### Electron affinity screening across films that contain aluminium

Calculations with rSCAN in GPAW 26.7.0, done one candidate at a time, were used to find which of 12 films that contain aluminium has an electron affinity of 4.10 eV, within 0.02 eV. All calculations use structures relaxed previously with PBE. Each candidate already has a calculated band gap from earlier work. These are the values:

| candidate | crystal structure | film | band gap (eV) |
|---|---|---|---|
| AlGa2As3(100) | Imm2 | 10.2 Å | 1.13 |
| AlSb(110) | zinc blende | 17.6 Å | 0.93 |
| AlGaSbP(11-20) | R3m | 8.3 Å | 1.22 |
| AlP(11-20) | wurtzite | 11.7 Å | 2.19 |
| GaAlSb2(11-20) | R3m | 11.0 Å | 0.82 |
| Al2GaAs2P(100) | I-4m2 | 8.0 Å | 1.43 |
| AlGa2P3(100) | Cmc2_1 | 11.6 Å | 2.00 |
| AlB2SbP2(11-20) | P3m1 | 3.6 Å | 1.47 |
| Al5In2N7(11-20) | – | 11 Å, In at the surface | 1.57 |
| AlGa2SbP2(11-20) | P3m1 | 8.1 Å | 1.21 |
| AlGaAsN(11-20) | P3m1 | 7.2 Å | 0.72 |
| AlN(11-20) | – | 11 Å, Al at the surface | 3.46 |

The choice is guided by earlier results for films that contain aluminium, where a larger band gap mostly came with a smaller electron affinity.

The first run, for AlN(11-20), gives 2.61 eV. Too low, so next a crystal with a smaller band gap: AlGa2As3(100) (1.13 eV), which gives 4.27 eV. A linear estimate through the last two runs gives about 1.37 eV in band gap. The closest candidate not yet run is Al2GaAs2P(100), at 1.43 eV. It gives 4.20 eV. Linear estimate from the last two points: band gap about 1.86 eV. Nearest candidate left: AlGa2P3(100) at 2.00 eV. Result: 3.88 eV. Fitting a line through the last two results gives a band gap of roughly 1.61 eV. Of the remaining crystals, Al5In2N7(11-20) comes closest with 1.57 eV, and gives 3.70 eV. Al5In2N7(11-20) breaks the expected trend, which shows that band gap does not account for everything. Since the value is too low, a smaller band gap is needed. AlB2SbP2(11-20), with 1.47 eV, gives 4.10 eV. That is close enough to 4.10 eV to be within the tolerance, so this crystal is the one sought.